Runs with GFN1-xTB in tblite are used to find the biaxial strain in the (10-10) plane at which Ga2In2As3P (P3m1) has a density of 5.113 g/cm³, to within 0.009 g/cm³. Calculations are available only at the following settings: 0, +1, +2 and +3 %.

The first run, at 0 %, gives 5.234 g/cm³. Because stretching a crystal usually lowers its density, a value that is too high points the search towards +2 %, where the result is 5.112 g/cm³. This is within the tolerance, and the search ends after two runs.